# Tuning the volume per atom of WMo3SeS7 (P3m1) by strain along [1-100] under uniaxial stress

At which strain along [1-100] under uniaxial stress does the volume per atom of WMo3SeS7 (P3m1) reach 17.430 Å³, within 0.030 Å³? PBE+D3(BJ) calculations in VASP answer this. Calculations are limited to the settings -4.5, -3, -1.5 and 0 %.

The run at 0 % comes first and returns 17.589 Å³.

The value so far is too high. Since stretching a crystal usually gives it more volume, the next setting is -3 %, which gives 17.251 Å³.

A straight line through the last two results points to roughly -1.4 %. We take -1.5 %, the nearest setting available, and get 17.419 Å³.

That meets the target 17.430 Å³ within the tolerance. Search complete after three runs.

For reference, the following table collects the runs described above in the order in which they were made.

| strain (%) | volume per atom (Å³) |
|---|---|
| 0 | 17.589 |
| -3 | 17.251 |
| -1.5 | 17.419 |